At which share of Na replaced by Li does NaH (rock salt) have a lattice parameter a of 4.027 Å, within 0.040 Å? To be answered by PBE calculations in VASP. Runs are available only at 0, 25, 50, 75 and 100 %.

Run 1, at 0 %: 4.829 Å. Result of the first run is above the target. That run already sat at the limit of the range, so the search can only move one way. 25 % gives 4.673 Å. Still short of the target. Further on at 50 % gives 4.494 Å.

Continue further, to 75 %: 4.277 Å. The last step helped but did not reach the target, so 100 % is next. It gives 3.999 Å. The result is close enough to 4.027 Å. Search ends.